### Finding a crystal with a wanted transverse speed of sound among crystals of space group Pm

Using MACE-MPA-0 in MACE 0.3.16, we will calculate the transverse speed of sound of 8 crystals of space group Pm one by one until we find one at 2.65 km/s, allowing a deviation of 0.04 km/s. Earlier calculations give the volume per atom of each candidate, listed in the table below.

| candidate | volume per atom (Å³) |
|---|---|
| Ni2PtRuSi2Ge2 | 14.2 |
| Fe3Co2Ni6Pt | 11.7 |
| Co6Ni2Si3Ge | 10.9 |
| Y2GaInN4 | 16.2 |
| MgHfFe2Re2 | 15.5 |
| GaInTeS | 31.0 |
| CoPd2PtSi4 | 14.1 |
| CoRu3Si2Ge2 | 14.0 |

For crystals of space group Pm, earlier results show a common pattern: when the volume per atom is larger, the transverse speed of sound is mostly lower. Let's use that to pick candidates.

First on the list is Co6Ni2Si3Ge, which gives a transverse speed of sound of 3.35 km/s.

That is too high, so next is a crystal with a larger volume per atom: Y2GaInN4, at 16.2 Å³. It gives 2.66 km/s.

Here we have found the crystal we wanted, after two runs.